We look for the biaxial strain in the (0001) plane that brings the volume per atom of CoNiSi4 (R-3m) to 12.35 Å³, within 0.03 Å³, using LDA calculations in CP2K. Each candidate setting must come from this list: -2, -1, 0, +1 and +2 %.

The search opens at -2 % with a result of 12.00 Å³. The value so far is too low. Since stretching a crystal usually gives it more volume, the next run moves to -1 %, which gives 12.16 Å³.

A linear estimate from the last two results points to about +0.2 %. We run the closest setting, 0 %, and get 12.33 Å³. That is within the tolerance, so the search stops here.